I ask at which thickness of a film with (100) faces the mean nearest-neighbour distance of YSc4N5 (C2/m) reaches 2.1130 Å, within 0.0070 Å, and answer it with PET-OMat-S calculations in UPET. Calculations can be done at 4.7, 9.4, 14.1 and 18.8 Å and at no other settings.

At 14.1 Å the result is 2.1628 Å. Too high. To find the direction I need a second point, and at 18.8 Å I obtain 2.1813 Å. The step took the value further from the target, so I move to 9.4 Å on the other side and obtain 2.1109 Å. The result falls inside the tolerance, and I stop the search at this point.